### A screen of crystals of space group R3c by band gap

We looked for a crystal among 11 crystals of space group R3c whose band gap is 1.694 eV, with a tolerance of 0.100 eV. Each candidate was calculated in turn with PBEsol in SIESTA 5.4.2. The structures we used were relaxed beforehand with a different method, r2SCAN. We already have the mean atomic mass for all candidates. It is given in the following table.

| candidate | mean atomic mass (u) |
|---|---|
| TiRuO3 | 39 |
| ScAlO3 | 24 |
| NaNbO3 | 33 |
| AlBiO3 | 57 |
| BiFeO3 | 63 |
| Au3AsSe3 | 129 |
| Na3AsSe3 | 54 |
| Ag3AsSe3 | 91 |
| ZnGeO3 | 37 |
| AlGaO3 | 29 |
| Cu3AsSe3 | 72 |

To pick candidates, we used a trend from earlier results for crystals of space group R3c. There, a higher mean atomic mass mostly comes with a smaller band gap. First we calculated Cu3AsSe3: 0.384 eV. That falls short of the target. Moving to a lower mean atomic mass, we tried TiRuO3 at 39 u, which gives 0.471 eV. This is lower than we want, so we went to ScAlO3, whose mean atomic mass of 24 u is lower. We get 4.636 eV. This is too high, so next we tried a crystal with a higher mean atomic mass: ZnGeO3, whose mean atomic mass is 37 u. It gives 1.711 eV. So this is the crystal we were looking for.